# Which of the crystals of space group P-43m has the minimum direct gap we want

Out of 9 crystals of space group P-43m, we look for one with a minimum direct gap of 1.7 eV, within 0.2 eV, and compute the minimum direct gap one candidate at a time with MS2 in GPAW. From earlier calculations we already have the formation energy of each candidate, and we put them in a table.

```
candidate,formation energy (eV/atom)
VCu3S4,-0.562
In3BP4,-0.092
AlIn3P4,-0.368
VCu3Se4,-0.436
Na3LiBr4,-1.655
Na3LiCl4,-1.878
Na3LiI4,-1.387
Ga4SbAs3,-0.265
VCu3Te4,-0.226
```

Here the formation energy helps us. For crystals of space group P-43m, earlier results show that a higher formation energy mostly means a smaller minimum direct gap, so we pick candidates accordingly.

1. We start with Na3LiI4, and its minimum direct gap comes out at 4.6 eV.
2. Since we're above the target, we try VCu3Se4, with its higher formation energy of -0.436 eV/atom. It gives 1.4 eV.
3. Fitting a straight line to the last two results, we land at a formation energy of roughly -0.525 eV/atom. Among those left, VCu3S4 is closest with -0.562 eV/atom, and it gives 1.6 eV.

This crystal meets 1.7 eV, and we need to look no further.